I search for the share of Ta replaced by Zr that gives TaC (rock salt) a mean nearest-neighbour distance of 2.2280 Å, within 0.0020 Å. The runs use PBEsol in VASP 6.6.1. Keep in mind that the setup allows 0, 33.3, 66.7 and 100 % and nothing else.

I start at 33.3 % and get 2.2333 Å. That is too high, and one run does not tell me which way to go, so I make a second run at 66.7 %. It gives 2.2703 Å. The value gets worse, so the direction is wrong. At 0 %, on the other side, I get 2.2212 Å. Although 2.2280 Å falls between the results for the neighbouring settings 0 % and 33.3 %, neither of them comes within the tolerance, so the search ends without a match. Of the two, 33.3 % comes closest with 2.2333 Å, and interpolating linearly between them puts the target near 19 %.